Calculations with PBE in CP2K search 12 crystals that contain ruthenium for a density of states near the Fermi level of 0.344 states/eV per atom, within 0.030 states/eV per atom, one candidate at a time. The structures we use had previously been relaxed with a different method, PBEsol.

For every candidate, the mean atomic mass is available beforehand and appears in the table below.

```
candidate	mean atomic mass (u)
PtRu3 (Imm2)	124.57
Al4CoNi2Ru (Pmmm)	48.16
NiRu2 (C2/m)	86.94
CoPtRuSi6 (P3m1)	58.18
AlAg2Ru2As (P4mm)	86.63
RuGeO4 (Cmmm)	39.62
Ta2NbRu3 (P4/mmm)	126.34
AlNiRuMo (P4mm)	70.67
RuPbAs2 (R3m)	114.53
Ir3Ru4 (R-3m)	140.13
MnRuAs (P-62m)	76.98
Ru3Re (P6_3/mmc)	122.35
```

Among crystals that contain ruthenium, a higher mean atomic mass mostly goes with a higher density of states near the Fermi level, as earlier results show. The search uses this to pick candidates.

We begin with Ru3Re and obtain 0.673 states/eV per atom.

To bring the result down, the next candidate is AlAg2Ru2As, whose mean atomic mass of 86.63 u is lower. It gives 0.913 states/eV per atom.

Against expectation, AlAg2Ru2As lands further from the target. The mean atomic mass alone does not govern the result, so we keep searching. Since the value is too high, the search moves to Al4CoNi2Ru, whose mean atomic mass is lower at 48.16 u. Its result is 0.336 states/eV per atom.

This meets the target of 0.344 states/eV per atom, so this crystal is the one sought.